Which pressure puts the Fermi velocity of TiNbCu2 (Pmm2) where I want it

I am searching for the pressure that brings the Fermi velocity of TiNbCu2 (Pmm2) to 3.774 ×10⁵ m/s, within 0.009 ×10⁵ m/s. Each run is a WC calculation in Quantum ESPRESSO 7.5. I used structures relaxed beforehand with PBE. The settings open to me are 0, 2, 4 and 8 GPa, and nothing else.

First setting tried: 2 GPa. Result: 3.821 ×10⁵ m/s.
That is too high, and one run does not tell me which way to go, so I made a second run at 8 GPa. It gives 3.948 ×10⁵ m/s.
By a straight line through the last two results, the target lies at about −0.2 GPa. I ran the nearest setting, 0 GPa, and got 3.773 ×10⁵ m/s.
Good enough: the result is within tolerance, and I made three runs in total.